**A target density of states near the Fermi level among films with (010) faces**

There are 15 films with (010) faces to choose from. We want one whose density of states near the Fermi level is 0.328 states/eV per atom, within 0.030 states/eV per atom, and we calculate one candidate at a time with PBEsol in Quantum ESPRESSO. Earlier calculations give the mean nearest-neighbour distance of each candidate. The table below lists these values.

```
candidate	crystal structure	film	mean nearest-neighbour distance (Å)
YMgRu(010)	Cmcm	13.6 Å	2.7545
Fe2Co2NiPt(010)	Amm2	5.5 Å	2.4682
TiIrSi2(010)	Pmc2_1	9.3 Å	2.3847
ZrHf3N4(010)	C2/m	6.4 Å	2.1481
PdPtSiGe(010)	Pmc2_1	12.2 Å	2.4379
RhPbBi(010)	Ima2	10.1 Å	2.7457
Ta3CN2(010)	Amm2	18.3 Å	2.0602
Hf4CN(010)	Cmmm	15.1 Å	2.2192
HfV3(010)	Cmmm	9.2 Å	2.5460
Zr2Ti2NbN5(010)	Immm	6.6 Å	2.1127
TaW(010)	Cmme	11.5 Å	2.7241
Cu3Pt(010)	C2/m	4.1 Å	2.4979
RuWO5(010)	Amm2	7.8 Å	1.8582
FeCo(010)	Cmmm	10.0 Å	2.3873
TiCuMo2(010)	–	9 Å, Cu at the surface	2.5438
```

We can make use of earlier results for films with (010) faces. In those, the mean nearest-neighbour distance and the density of states near the Fermi level mostly rise together, so a larger mean nearest-neighbour distance points to a higher density of states near the Fermi level.

The first candidate is TiIrSi2(010), which gives 0.698 states/eV per atom. That is too high, so next we pick a crystal with a smaller mean nearest-neighbour distance: Zr2Ti2NbN5(010), at 2.1127 Å. It gives 0.370 states/eV per atom. Drawing a straight line through the last two results, we expect the target near a mean nearest-neighbour distance of 2.0779 Å. The closest remaining candidate is Ta3CN2(010) at 2.0602 Å, and it gives 0.348 states/eV per atom. That is close enough to 0.328 states/eV per atom, and the search ends with this crystal.